Adjusting thickness of a film with (0001) faces to reach a target mean nearest-neighbour distance in Ti (hcp)

The aim is to find the thickness of a film with (0001) faces that brings the mean nearest-neighbour distance of Ti (hcp) to 2.8987 Å, within a tolerance of 0.0004 Å. The calculations are carried out with MEAM in LAMMPS. It should be recorded that runs were possible at 4.6, 9.2, 13.7 and 18.3 Å and at no other settings.

The initial run at 4.6 Å returned 2.9288 Å.
Because the first run was made at the extreme setting and its result was too high, the search can proceed in one direction only. The run at 13.7 Å followed and gave 2.8998 Å.
The target was approached but not reached. The next run was therefore made further along, at 18.3 Å, and it gave 2.8988 Å.
This result falls within the accepted tolerance around the target of 2.8987 Å. No further setting was tested.